The aim is to determine at which pressure the density of Ti2NbVO8 (Cmm2) reaches 5.049 g/cm³, within 0.010 g/cm³. This is addressed with calculations at the PBEsol level in VASP 6.6.1. Calculations are available only at 0, 3, 6 and 12 GPa.

Starting at 0 GPa, the calculation gives 4.812 g/cm³. So far the result is too low. It is known that pressure raises the density. The search therefore moves to 6 GPa, and the result there is 4.934 g/cm³. The last two results, joined by a straight line, point to about 11.7 GPa. The nearest available setting is used, at 12 GPa, and gives 5.045 g/cm³. The value is thus close enough to the target of 5.049 g/cm³, and the search concludes.